The aim here is to find the biaxial strain in the (001) plane at which the volume per atom of AlGa2As2P (I-4m2) reaches 22.693 Å³, within 0.040 Å³. Calculations with PBE in Quantum ESPRESSO provide the answer. Because runs can only be performed at 0, +1, +2 and +3 %, the question comes down to choosing among these settings.

At +1 %, the opening run comes out at 22.930 Å³. So far the result is too high. Physics offers a guide here: stretching a crystal usually gives it more volume. Following that hint, the next run uses 0 % and yields 22.677 Å³. With that, the target of 22.693 Å³ is met within the tolerance, and two runs turned out to be enough.